**Screening crystals of three elements by density of states near the Fermi level**

This entry searches 11 crystals of three elements for one whose density of states near the Fermi level is 0.349 states/eV per atom to within 0.010 states/eV per atom. Candidates are calculated one after another with r2SCAN, using GPAW 26.7.0. Before these calculations, each structure was relaxed with r2SCAN+rVV10.

For each candidate, the table gives the mean atomic mass, which is known in advance.

```
candidate,structure,mean atomic mass (u)
CoPSe3,R-3,65.4
SiGeC,P-3m1,37.6
Ge2PbC,P3m1,91.1
SiGe2C,P-6m2,46.3
SiSn2C,P-6m2,69.4
SiPb2C,P-6m2,113.6
CuSn3O4,P4mm,60.5
ReWTe4,P-6m2,146.7
TaSi2C3,P3m1,45.5
Cd2TeSe,P4/nmm,107.8
CuSnO2,P4mm,53.6
```

Within crystals of three elements, previous results suggest that a higher mean atomic mass usually comes with a higher density of states near the Fermi level, so the mean atomic mass serves as a guide.

1. The first candidate is SiSn2C, with a calculated density of states near the Fermi level of 0.361 states/eV per atom.
2. As the result is too high, the search moves to a lower mean atomic mass and takes CoPSe3 (65.4 u), which comes out at 0.355 states/eV per atom.

With this the result falls inside the tolerance, which identifies the crystal that was looked for.